The aim is to determine the strain along [110] under uniaxial stress at which the mean nearest-neighbour distance of VAl3 (I4/mmm) reaches 2.62 Å to within 0.01 Å. The question is addressed through calculations with PBE in CP2K. Runs were possible at -2.4, -1.6, -0.8 and 0 % only, and the discussion below is confined to these settings.

At 0 %, the initial calculation yields a value of 2.66 Å. At -1.6 %, the calculation gives 2.62 Å. This setting was selected because the preceding value was too high and because stretching a crystal usually moves its atoms apart. With this result, the target of 2.62 Å is met within the tolerance, and the search concludes after two runs.